This search asks which thickness of a film with (100) faces gives Cs5Br4Cl (I4/m) an electron affinity of 0.684 eV, within 0.020 eV. The calculations are done with PBE in SIESTA. All calculations start from structures relaxed earlier with PBEsol. Runs can be done at 5.6, 11.3, 16.9 and 22.6 Å, but not at any setting in between or beyond.

At 22.6 Å, the first result is 0.818 eV. The value from the first run, taken at one end of the settings, is too high. Settings on one side are all that is left to try. Next comes 16.9 Å, giving 0.783 eV. The change helped, just not enough, so we push on to 11.3 Å. The result there is 0.679 eV. That meets the target of 0.684 eV. The search is complete after three runs.